At which shear strain between [0001] and [1-100] does the minimum direct gap of SiC (P6_3mc) equal 3.26 eV, within 0.01 eV? The question is answered by LDA calculations in VASP 6.6.1. Runs are restricted to the settings 0, +1.5, +3 and +4.5 %.

The first run, at 0 %, gives 3.31 eV. At the limit of the range the value obtained was higher than required. The search therefore moves inward to +1.5 %, for which the calculation gives 3.29 eV.

The previous step fell short of the target in the correct direction. A run further on, at +3 %, yields 3.26 eV. As this is within the tolerance of the target value, no further runs were made. The search required three runs.